At what share of O replaced by N does the lattice parameter a of WO3 (ReO3 type) come to 3.823 Å? A result within 0.001 Å is accepted, and each run is made with r2SCAN in VASP. Calculations can be carried out at the following settings only: 0, 4.17, 8.33 and 16.67 %.

The search is begun at 0 %, where 3.808 Å is found. The first run was made at the extreme setting, and the value obtained is too low. Only settings on one side remain, so 8.33 % is taken next. It gives 3.823 Å. The target of 3.823 Å is thus met within the tolerance, and the search is complete after two runs.